This search varies the pressure for BaSn2AsP (P4mm). The target is a density of 5.307 g/cm³, give or take 0.030 g/cm³. The calculations use r2SCAN in GPAW. Runs are possible only at 0, 1.5, 3 and 6 GPa.

The search begins with a run at 0 GPa, which gives 4.663 g/cm³. The current value is too low. The next setting follows from physics, because pressure raises the density. We choose 3 GPa. It yields 5.025 g/cm³.

Drawing a straight line through the last two results gives about 5.3 GPa. The nearest setting we can use is 6 GPa. There the value is 5.325 g/cm³. This is close enough to the target of 5.307 g/cm³. The search is complete.